The question is at which biaxial strain in the (001) plane the in-plane stress of TaNb2C3 (Immm) reaches −13.95 GPa, within 1.00 GPa. I answered it with PW91 calculations in SIESTA 5.4.2. Runs are limited to -2, -1, +1 and +2 %, and no other settings are available.

First run: +2 %, giving 11.88 GPa. The value so far is too high. Since more stretching needs more tensile stress, the next setting to try is −1 %, which gave −6.61 GPa. A straight-line fit to the last two runs points to about −2.2 %. The nearest setting is −2 %, with a result of −13.65 GPa. That sits within the tolerance of the target, so no further runs are needed. Total: three runs.